The question is at which biaxial strain in the (001) plane the density of WMo (Cmmm) reaches 15.20 g/cm³, within 0.03 g/cm³. This is answered by calculations with PBEsol in VASP. Only a fixed set of settings can be used for the runs, namely -2, -1, 0, +1 and +2 %.

Starting at 0 %, the result is 15.05 g/cm³.

The value so far is too low. Since stretching a crystal usually lowers its density, the next run uses −2 %, which gives 15.38 g/cm³.

A linear estimate from the last two runs puts the target at about −0.9 %. The closest setting available, −1 %, was used and gives 15.21 g/cm³.

The result is close enough to the target of 15.20 g/cm³, and three runs were needed in total.

All runs described above are listed below in the order in which they were carried out.

```
strain (%),density (g/cm³)
0,15.05
-2,15.38
-1,15.21
```